## Matching a desired density of states near the Fermi level within a set of crystals that contain molybdenum

To find a crystal among 12 crystals that contain molybdenum whose density of states near the Fermi level is 0.344 states/eV per atom, within 0.020 states/eV per atom, we run LDA calculations in Quantum ESPRESSO for one candidate at a time. The crystal structures had been relaxed beforehand with PBEsol. The candidates and their known mean atomic mass are these:

| candidate | structure | mean atomic mass (u) |
|---|---|---|
| TiVMoN3 | P3m1 | 39.46 |
| Ni2WMo | Pmm2 | 99.29 |
| ScMnCoMo | P4mm | 63.69 |
| MnMoB2 | I-4m2 | 43.13 |
| NbMoN2 | P-3m1 | 54.22 |
| TaMoCN | P-6m2 | 75.73 |
| HfTaW2Mo2 | Imm2 | 153.17 |
| MoAs2 | I4/mmm | 81.93 |
| ZrTiMoN3 | I4mm | 46.18 |
| Al2Mo | I4/mmm | 49.97 |
| ZrTiMo2N4 | P3m1 | 48.38 |
| MoSiC2 | P6_3mc | 37.01 |

In earlier results for crystals that contain molybdenum, the mean atomic mass and the density of states near the Fermi level mostly rise together, those with a higher mean atomic mass having a higher density of states near the Fermi level. We follow this trend in choosing.

We begin with HfTaW2Mo2, which gives 0.532 states/eV per atom. Being above the target, this points to a lower mean atomic mass, so we try Ni2WMo at 99.29 u. It yields 0.846 states/eV per atom. The result for Ni2WMo moved away from the target, against the rule of thumb, so the mean atomic mass is evidently not all that matters. Since the result is too high, we move to MoSiC2, whose mean atomic mass of 37.01 u is lower. Its result is 0.353 states/eV per atom. This is the crystal we wanted, and the search ended after three runs.